A series of PBE calculations with VASP was used to identify the biaxial strain in the (001) plane at which the mean nearest-neighbour distance of HgCdSe2 (P-4m2) comes to 2.672 Å, within 0.001 Å. Calculations are available only at the following settings: -4.5, -3, -1.5 and 0 %.

An initial calculation at 0 % yields 2.695 Å.

It is known that stretching a crystal usually moves its atoms apart. As the value so far was too high, the search moved to -1.5 %, where the result was 2.687 Å.

A straight line through the last two runs reaches the target at about -4.3 %. The nearest available setting, -4.5 %, gives 2.672 Å.

The result is within the tolerance, so no further runs were required.